Finding the share of S replaced by Te at which the Poisson's ratio of Li2S (antifluorite) is 0.18, within 0.01, took several PET-OMAD-S calculations in UPET 0.3.1, which I describe below. I should add that I can only run the calculations at 0, 25, 75 and 100 % and at nothing in between.

My starting point was 100 %, and the result there was 0.26. With the first run at the very end of the range and its value too high, there was just one direction left to go. 75 % came next and gave 0.22.

Since the last step helped but did not go far enough, I pushed on to 0 %, where the result was 0.17. Since this lies within the tolerance, the search was complete after three runs. Exactly 0.18 would lie at about 15.0 %, going by an interpolation between the runs.